Calculations with LDA, performed with Elk, are used to establish at which biaxial strain in the (10-10) plane the band gap of GeTe (R3m) comes to 0.282 eV within 0.010 eV. The geometries had been obtained in advance by relaxation with r2SCAN. The settings open to calculation are restricted to -2.4, -1.6, -0.8 and 0 %.

The search is begun at 0 %, where 0.496 eV is obtained. A value that is too high was obtained in the first run, which used the end point of the range of settings. The remaining settings all lie on one side of it, and -1.6 % is taken next. It gives 0.333 eV. A straight line drawn through the last two points meets the target at about -2.10 %. The next run is carried out at the nearest available setting, -2.4 %, with the result 0.286 eV. With this result the target of 0.282 eV is reached within the tolerance, and the search is ended.